The aim is to establish, by PET-OMAD-S calculations in UPET, the pressure at which the lattice parameter a of RbCl (rock salt) equals 6.48 Å to within 0.01 Å. For this study, calculations are possible at 0, 0.5, 1 and 2 GPa and at no other setting.

At 0 GPa the result is 6.54 Å. The result stands too high, and pressure usually shortens the lattice parameters. On that basis 1 GPa is chosen next and gives 6.43 Å.

A straight line through the last two runs suggests 0.55 GPa. The nearest setting that can be used is 0.5 GPa, giving 6.48 Å. The value falls within tolerance, which concludes the search after three runs.